## Searching crystals of four elements for a target maximum zone-centre phonon frequency without LO shift

We want to find, among 15 crystals of four elements, one with a maximum zone-centre phonon frequency without LO shift of 678.7 cm⁻¹ give or take 20.0 cm⁻¹. Each candidate is calculated in turn using UPET 0.3.1 with PET-OMAD-S.

The table below lists the mean atomic mass of each candidate, which is already known.

```
candidate    structure  mean atomic mass (u)
MgCdTeS           P3m1                 74.09
GaInCu2S4        I-42m                 54.98
TiGeSnC           P3m1                 62.80
K2TiBr2Cl4        Imm2                 47.52
Zr2Nb2VN5          R3m                 48.92
La3Mo2N3O4        Immm                 59.55
AlGaIn4P6           Cm                 61.82
YAl2InAs4       P4/mmm                 69.67
YScB2N4         P4/mmm                 26.44
Sr2VInO6        P4/mmm                 43.70
Al2Ga2SbAs3      P-4m2                 67.49
Sc2ZnCuSi4       P-4m2                 41.40
LuAlHgC2         P-4m2                 85.31
AlGaBiAs           R3m                 95.15
ZrHfTa2W2         Pmma                166.55
```

Earlier results for crystals of four elements show that those with a higher mean atomic mass mostly have a lower maximum zone-centre phonon frequency without LO shift. This guides which candidate to try next. Our first calculation is for ZrHfTa2W2, with a result of 243.7 cm⁻¹. We need to go up, so we try AlGaBiAs, whose mean atomic mass of 95.15 u is lower. The calculation gives 335.6 cm⁻¹. Below target. Going to a lower mean atomic mass, we calculate Sr2VInO6 (43.70 u) and get 819.1 cm⁻¹. Drawing a straight line through the two latest results, we expect the target near a mean atomic mass of 58.64 u. The closest remaining candidate is La3Mo2N3O4 (59.55 u), which gives 700.5 cm⁻¹. A linear estimate from the last two results points to a mean atomic mass of roughly 62.46 u. We take TiGeSnC, at 62.80 u the nearest one left, and obtain 687.3 cm⁻¹. This is the crystal we were looking for, and the search ends here.